# Searching crystals that contain hydrogen for a wanted density

We have 10 crystals that contain hydrogen. We want one with a density of 2.89 g/cm³, give or take 0.20 g/cm³. Each candidate is calculated in turn, using PBEsol+D3 in GPAW 26.7.0.

Below is the known mean atomic mass of each candidate.

\begin{tabular}{lrr}
\hline
candidate & structure & mean atomic mass (u) \\
\hline
HgHF & P4/nmm & 74 \\
CaHF & P4/nmm & 20 \\
Cs2CdPbH6 & Fm-3m & 59 \\
GaIn3H12 & R-3m & 27 \\
CaAlSiH & P3m1 & 24 \\
K2SrH2Br2 & P4/mmm & 47 \\
Al3GaH12 & R-3m & 10 \\
SrHF & P4/nmm & 36 \\
H4NF & P6\_3mc & 6 \\
MgHF & P4/nmm & 15 \\
\hline
\end{tabular}

In earlier results for crystals that contain hydrogen, mean atomic mass and density mostly rise together. So we pick candidates by their mean atomic mass.

Candidate one is Cs2CdPbH6, with a result of 5.98 g/cm³.

Too high, so the next pick has a lower mean atomic mass. That is SrHF, at 36 u, and it comes out at 3.76 g/cm³.

Fit a straight line to the last two points. The target falls at a mean atomic mass of roughly 27 u. We pick GaIn3H12 (27 u), the nearest one left. We get 2.89 g/cm³.

So this is the crystal that matches the target of 2.89 g/cm³. The search ends.